### Selection of sheets that contain tellurium by interlayer binding energy

For 15 sheets that contain tellurium, the interlayer binding energy is not yet known. The crystal that reaches 0.38 J/m², within 0.01 J/m², is located by calculating the candidates successively with rev-vdW-DF2 in VASP.

The layer spacing of each candidate, known from earlier calculations, is listed in the table below.

```
candidate                                form  layer spacing (Å)
CdSiTe2Se             turned 180°, Te over Se              10.36
SnSb2Te4              turned 180°, Te over Sb              14.07
GeSb2Te4                 parallel, Te over Sb              14.23
Ga2TeSe               turned 180°, Se over Te               8.92
PtTe                     parallel, Te over Te               7.53
PbSb2Te4        parallel, Te over a deeper Te              13.97
Cr2TeSe2              turned 180°, Te over Se               9.92
CoTe2           parallel, Te over a deeper Te               5.58
GeBiSbTe4    turned 180°, Te over a deeper Te              14.16
VTe2            turned 180°, Te over a hollow               6.70
WTe2            turned 180°, Te over a hollow               7.28
MoTe2              parallel, Te over a hollow               7.04
Sc2GeTe2Se2              parallel, Se over Te              14.58
Bi2Te2Se                 parallel, Te over Se              11.16
NbTeSe                turned 180°, Se over Nb               6.73
```

Within sheets that contain tellurium, earlier calculations show that a lower interlayer binding energy mostly accompanies a larger layer spacing. Candidates are chosen with this in mind.

For Ga2TeSe, the first candidate, the calculation yields 0.16 J/m².

Since the value is too low, CoTe2 is calculated next, its layer spacing (5.58 Å) being smaller. The result is 0.66 J/m².

The last two results, joined by a straight line, suggest a layer spacing of about 7.45 Å. Among the candidates not yet calculated, PtTe (7.53 Å) is closest. It gives 0.35 J/m².

A straight line through the preceding two results points to a layer spacing of about 7.34 Å. The candidate nearest this value is WTe2 (7.28 Å), for which 0.31 J/m² is obtained.

Against the expected tendency, WTe2 lies further from the target. Evidently the layer spacing does not determine the result alone. The search proceeds. Being too low, this result points to a crystal with a smaller layer spacing. The choice falls on VTe2 (6.70 Å), which yields 0.38 J/m².

Its value lies within the tolerance, and this crystal is accordingly the one that was sought. The search required five runs.